Which of 8 crystals of space group I4/mmm has a Fermi velocity of 3.7 ×10⁵ m/s, within 0.3 ×10⁵ m/s? The Fermi velocity is calculated with RPBE in GPAW, one candidate at a time.

The volume per atom of each candidate is known from earlier calculations and is listed below.

```
candidate	volume per atom (Å³)
VAl3	15.11
TaAl3	16.27
WGe2	15.66
LiAl3	16.80
In	28.34
Cr2Al	12.88
MoGe2	15.61
HfAl3	17.74
```

Among crystals of space group I4/mmm, a larger volume per atom has mostly gone with a higher Fermi velocity in earlier results. The choice of candidates follows this. The search starts with LiAl3, which gives 10.7 ×10⁵ m/s. The result exceeds the target. The next candidate should have a smaller volume per atom, and Cr2Al, at 12.88 Å³, is chosen. It yields 2.6 ×10⁵ m/s. A straight line through the last two results puts the target at a volume per atom of about 13.41 Å³. Of the remaining candidates, VAl3 is nearest, with 15.11 Å³. It gives 2.1 ×10⁵ m/s. The result for VAl3 moved away from the target, against the rule of thumb. The volume per atom is evidently not all that counts. The search continues. Since the value is too low, the search moves to a larger volume per atom. TaAl3, with 16.27 Å³, gives 3.4 ×10⁵ m/s. This crystal fulfils the condition. The search ends after four runs.